### Finding a target transverse speed of sound among crystals of three elements

Calculations with PBEsol in the unnamed code are used to identify which of 12 crystals of three elements reaches a transverse speed of sound of 3.1 km/s, within 0.1 km/s, by taking the candidates one at a time.

For each candidate, the mean atomic mass is known in advance, as shown in the following table.

```json
[
  {"candidate": "NbPt2Mo5", "structure": "P-4m2", "mean atomic mass (u)": 120.35},
  {"candidate": "InCu4Au", "structure": "F-43m", "mean atomic mass (u)": 94.33},
  {"candidate": "Ti2NiW", "structure": "P4/mmm", "mean atomic mass (u)": 84.57},
  {"candidate": "Nb5MoN6", "structure": "P-6m2", "mean atomic mass (u)": 53.71},
  {"candidate": "In2AsP", "structure": "P3m1", "mean atomic mass (u)": 83.88},
  {"candidate": "GaInP2", "structure": "P3m1", "mean atomic mass (u)": 61.62},
  {"candidate": "GdGa3O6", "structure": "R3", "mean atomic mass (u)": 46.24},
  {"candidate": "TiIr2W", "structure": "P4/mmm", "mean atomic mass (u)": 154.04},
  {"candidate": "TiCu4Ru", "structure": "F-43m", "mean atomic mass (u)": 67.19},
  {"candidate": "GaIn2Sb3", "structure": "I-4m2", "mean atomic mass (u)": 110.77},
  {"candidate": "TiNbGe", "structure": "P-62m", "mean atomic mass (u)": 71.13},
  {"candidate": "In7As6P", "structure": "R3m", "mean atomic mass (u)": 91.73}
]
```

In earlier results for crystals of three elements, a higher mean atomic mass has mostly been accompanied by a lower transverse speed of sound. We use this trend to decide which of the candidates to examine. Taking TiCu4Ru first, we obtain 2.5 km/s. Because the last value is too low, the next candidate should have a lower mean atomic mass. GdGa3O6, at 46.24 u, is chosen and yields 3.1 km/s. This is within the tolerance around the target of 3.1 km/s, so the crystal sought has been found.